## Finding a crystal with a given minimum direct gap among crystals of space group P3m1 that contain sulfur

There are 11 crystals of space group P3m1 that contain sulfur to choose from. We want a minimum direct gap of 1.584 eV, with a tolerance of 0.100 eV. VASP 6.6.1 computes one candidate at a time with r2SCAN. All structures had been relaxed with PBE before this step. For every candidate, the mean atomic mass is already known. It is listed below.

```
candidate   mean atomic mass (u)
Mg8SeS7                       31
ZnCd2SeS2                     72
Mg6SeS5                       32
Cd6SeS5                       76
Ba2SO                         81
Zn2SeS                        60
Mg3Cd3SeS5                    54
SnPb2SeS2                    113
Ca2Zn2SeS3                    48
Cd6TeSe2S3                    88
Sc2CS                         33
```

We limit the rule to crystals of space group P3m1 that contain sulfur. For these, earlier results show that a higher mean atomic mass mostly means a smaller minimum direct gap. The next candidate is chosen accordingly. The search begins with Cd6SeS5. It gives 1.150 eV. The value is too low. We choose Zn2SeS, whose mean atomic mass is lower, at 60 u. It returns 1.852 eV. Draw a straight line through the last two points. It meets the target near a mean atomic mass of 66 u. ZnCd2SeS2 is closest, at 72 u, and yields 1.494 eV. That is the crystal we wanted. The search took three runs.